Matching a wanted band gap within a set of crystals of space group P2_1/c

The target is a band gap of 5.5 eV, within 0.2 eV, and the candidates are 11 crystals of space group P2_1/c. Calculations with r2SCAN+rVV10 in the unnamed code are run for one of them at a time.

Before choosing, we list the formation energy of each candidate, which earlier calculations have already provided.

```
candidate,formation energy (eV/atom)
MgH6C2,-0.151
FeAsSe,-0.242
MgSiO3,-3.117
HCCl2,-0.350
ZrO2,-3.808
HgP4,0.021
SnHCl2,-0.679
ZnGe2H6,0.173
PbHCl2,-0.696
SiHCl2,-0.909
ZnPb2H6,0.329
```

Earlier results for crystals of space group P2_1/c show that those with a higher formation energy mostly have a smaller band gap, and this guides the choice.

Our first choice is ZnGe2H6. The result is 2.8 eV.

The result falls short of the target. Next comes SiHCl2, with a lower formation energy of −0.909 eV/atom, and it gives 5.0 eV.

The value falls short, so we go to MgSiO3, whose formation energy of −3.117 eV/atom is lower. We obtain 5.6 eV.

The search is complete after three runs, since this crystal meets the requirement.